I wanted to find the pressure at which ZnCdTe2 (P-4m2) has a volume per atom of 29.3 Å³ (tolerance 0.1 Å³), so I ran MACE with MACE-MPA-0+D3(BJ) at several settings. Of all the settings, only 0, 1.5, 3 and 4.5 GPa are open to me for runs.

I started at 0 GPa and got 31.7 Å³. The last result was too high, and since pressure lowers the volume per atom, 3 GPa was the sensible next setting. That run gave 30.0 Å³. Following a straight line through the last two results, I expected the target near 4.2 GPa. So I tried 4.5 GPa, the nearest setting, and got 29.3 Å³. This meets the target of 29.3 Å³ within the tolerance, and I ended the search after three runs.